## The pressure at which Ca2ZnN2 (I4/mmm) attains a given volume per atom

The question is at which pressure the volume per atom of Ca2ZnN2 (I4/mmm) reaches 14.96 Å³, within 0.10 Å³. Calculations with PBE in SIESTA provide the answer. Calculations are available only at 0, 4, 8 and 16 GPa, so the search is confined to these settings.

Starting at 16 GPa, the calculation gives 14.09 Å³. It is known that pressure lowers the volume per atom. As the result so far was too low, the search continued with 4 GPa, yielding 15.50 Å³.

A straight line through the last two results reaches the target at about 8.6 GPa. The nearest available setting is 8 GPa, which gives 14.95 Å³. This meets the target: at 8 GPa the value is 14.95 Å³, reached after three runs.